The problem is to find which of 10 crystals of two elements has a Fermi velocity of 7.5 ×10⁵ m/s, within 0.2 ×10⁵ m/s. The Fermi velocity is calculated with LDA (VWN) in FLEUR MaX-R8.1, for one candidate at a time. The structures on which these results rest had been relaxed with r2SCAN+D3(BJ) beforehand. We have at our disposal the mean atomic mass of each candidate, listed in the table below.

```
candidate,mean atomic mass (u)
IrTe2 (CdI2 type),149.1
CoO2 (CdI2 type),30.3
TiTe2 (CdI2 type),101.0
VS2 (CdI2 type),38.4
BiI (CsCl type),167.9
Ca2N (R-3m),31.4
Sr2N (R-3m),63.1
TiS2 (CdI2 type),37.3
NbS2 (R3m),52.3
CuTe (Pmmn),95.6
```

For crystals of two elements, earlier results indicate that the Fermi velocity is mostly higher where the mean atomic mass is higher. The choice of candidate is guided accordingly.

The search starts at VS2, whose calculated Fermi velocity is 3.1 ×10⁵ m/s. Since the value is too low, the next candidate should have a higher mean atomic mass. We choose IrTe2 (149.1 u), which gives 5.7 ×10⁵ m/s. The result falls short of the target. We therefore turn to BiI, whose mean atomic mass is higher at 167.9 u, and obtain 7.5 ×10⁵ m/s. The result matches the target of 7.5 ×10⁵ m/s within the tolerance, so this is the crystal we were looking for.